We searched for the biaxial strain in the (0001) plane that gave CdHgSeS (R3m) a mean nearest-neighbour distance of 2.5442 Å, within 0.0020 Å. The calculations used PET-OMAD-S in UPET. The available settings were -4.5, -3, -1.5 and 0 %. No others could be used.

A first run at 0 % came out at 2.5558 Å. We had a value that was too high. The physics was clear: stretching a crystal usually moves its atoms apart. So -3 % came next. Its result was 2.5337 Å. Fitting a straight line to the last two points gave about -1.6 %. At -1.5 %, the nearest available setting, the value was 2.5448 Å. The target was 2.5442 Å, and this result fell within the tolerance. The search ended.